From a set of 10 crystals that contain barium, a crystal with a shear modulus of 115.07 GPa, within 3.00 GPa, is to be found. For this, PBEsol calculations in the unnamed code are carried out on one candidate after another.

The table below lists the volume per atom of each candidate, as obtained in earlier calculations.

| candidate | structure | volume per atom (Å³) |
|---|---|---|
| Ba2ZrTiS6 | Fm-3m | 23.013 |
| Ba2ZrTiSe6 | Fm-3m | 26.358 |
| BaSnO3 | cubic perovskite | 14.006 |
| Ba2CeRuO6 | Fm-3m | 14.637 |
| Ba2TiSnO6 | Fm-3m | 13.232 |
| Ba2NbGaO6 | P4/mmm | 13.083 |
| BaSO4 | Cmcm | 16.710 |
| BaTiSe3 | cubic perovskite | 24.816 |
| BaTiS3 | cubic perovskite | 21.514 |
| BaTiO3 | cubic perovskite | 12.513 |

For crystals that contain barium, the shear modulus is mostly lower where the volume per atom is larger, according to earlier results. This relation informs the selection.

The first crystal taken up is Ba2ZrTiSe6, and its shear modulus is found to be 29.69 GPa.

Since the value falls short of the target, the next candidate should have a smaller volume per atom. The calculation for BaSnO3, whose volume per atom is 14.006 Å³, gives 96.70 GPa.

The result lies below the target. Moving to a smaller volume per atom, the next candidate is BaTiO3 (12.513 Å³), which gives 116.68 GPa.

This satisfies the tolerance, so the crystal is the one sought. The search required three runs in total.